For WMoSe2S2 (Pm), we look for the strain along [100] under uniaxial stress at which the volume per atom equals 18.952 Å³ within a tolerance of 0.020 Å³. The answer is found by running PBE+D3(BJ) calculations in the unnamed code at several settings. The settings available for runs are 0, +1.5, +3 and +4.5 %, and each run uses exactly one of them.

The initial run is made at 0 % and gives 18.495 Å³. The value so far was too low, and since stretching a crystal usually gives it more volume, the search moved to +3 %, which gave 18.809 Å³.

A linear estimate from the last two runs places the target near +4.4 %, so the next run is made at the nearest available setting, +4.5 %. It yields 18.964 Å³. This is within the tolerance of the target, so the search ended here after three runs.